For NaZnHBr2 (Pmmm), the question is which pressure gives a minimum direct gap of 3.35 eV, with a tolerance of 0.02 eV. The runs use GLLB-SC in GPAW 26.7.0. The calculations start from structures that had already been relaxed with PBEsol. Calculations are available only at 0, 5, 10 and 15 GPa.

At 0 GPa, the first calculation gives 3.66 eV. The search began at the end of the range of settings, where the result came out too high. This leaves settings on one side only. With 10 GPa the calculation gives 3.40 eV.

The direction was right, but the step was too short. A run at 15 GPa, further along, gives 3.28 eV. Since 10 GPa and 15 GPa are neighbouring settings whose results bracket the target of 3.35 eV, and neither is within the tolerance, no setting fits. The best available is 10 GPa, giving 3.40 eV. Joining the two results by a straight line suggests about 12.1 GPa.

All the runs described above are collected in the following table, in the order they were carried out.

| pressure (GPa) | minimum direct gap (eV) |
|---|---|
| 0 | 3.66 |
| 10 | 3.40 |
| 15 | 3.28 |